For Pt (fcc), the shear strain between [110] and [001] is varied until the product of resistivity and mean free path equals 3.520 ×10⁻¹⁶ Ω m² within 0.007 ×10⁻¹⁶ Ω m². All runs use PBEsol in Quantum ESPRESSO. The available settings are limited to 0, +1.2, +2.4 and +3.6 %.

A first run at 0 % gives 3.407 ×10⁻¹⁶ Ω m². An extreme setting was used first and produced a result below the target. Only one side of the range is left to search. +1.2 % gave 3.456 ×10⁻¹⁶ Ω m². The last two runs, joined by a straight line, point to about +2.8 %. At +2.4 %, the nearest available, 3.523 ×10⁻¹⁶ Ω m² is obtained. The target of 3.520 ×10⁻¹⁶ Ω m² is met within the tolerance. The search is complete after three runs.